## Screening crystals that contain silicon for a target maximum zone-centre phonon frequency without LO shift

Which of the 11 crystals that contain silicon has a maximum zone-centre phonon frequency without LO shift of 719.43 cm⁻¹, to within 20.00 cm⁻¹? The maximum zone-centre phonon frequency without LO shift is calculated for one candidate at a time with MACE-MPA-0 in MACE. Each candidate's mean nearest-neighbour distance has already been calculated. The values are summarised in the table below.

| candidate | structure | mean nearest-neighbour distance (Å) |
|---|---|---|
| Ti3Ta2WSi2 | Pm | 2.6139 |
| HfTaMoSi6 | P2 | 2.5717 |
| TiNiSiGe | Pm | 2.4195 |
| Si2Bi2O | I4/mmm | 2.1469 |
| Si5Ge2PbC4 | R3 | 2.0337 |
| Si4GeC5 | I-4 | 1.9090 |
| TiPdSi | P4/nmm | 2.5877 |
| Li2Sc2SiGe3O12 | P1 | 1.7843 |
| ZrNiSi2 | P4/mmm | 2.6899 |
| Mg4SiSnO8 | C2/m | 1.9190 |
| NbSiO4 | R-3m | 1.9611 |

The search draws on a trend seen in earlier results for crystals that contain silicon, where a larger mean nearest-neighbour distance mostly comes with a lower maximum zone-centre phonon frequency without LO shift.

1. The calculation for NbSiO4, the first candidate, yields a maximum zone-centre phonon frequency without LO shift of 609.42 cm⁻¹.
2. Too low. The next choice is Li2Sc2SiGe3O12, whose mean nearest-neighbour distance of 1.7843 Å is smaller, and it yields 928.95 cm⁻¹.
3. The last two results, joined by a straight line, indicate a mean nearest-neighbour distance of around 1.9002 Å. The closest candidate still available is Si4GeC5 (1.9090 Å). Its result is 814.32 cm⁻¹.
4. Too high. The next choice is Mg4SiSnO8, whose mean nearest-neighbour distance of 1.9190 Å is larger, and it yields 659.54 cm⁻¹.

After four runs, the workflow stops without finding a suitable crystal. The rule that guided the search, taken together with the values obtained, places the required mean nearest-neighbour distance between 1.9090 Å and 1.9190 Å. No untried candidate lies within that interval. The nearest value came from Mg4SiSnO8, with 659.54 cm⁻¹.